Dependence of the density of Mg2MnSe3 (Immm) on biaxial strain in the (100) plane

At what biaxial strain in the (100) plane does Mg2MnSe3 (Immm) have a density of 4.62 g/cm³, within 0.01 g/cm³? Calculations with PET-OMat-S in UPET answer this. Runs exist for -1, 0, +1 and +2 % only.

The first run, at 0 %, gives 4.55 g/cm³.

At this point the value is too low. From physics, stretching a crystal usually lowers its density, so -1 % comes next, with a result of 4.62 g/cm³.

With that, the result lies within the tolerance, and the search stops after two runs.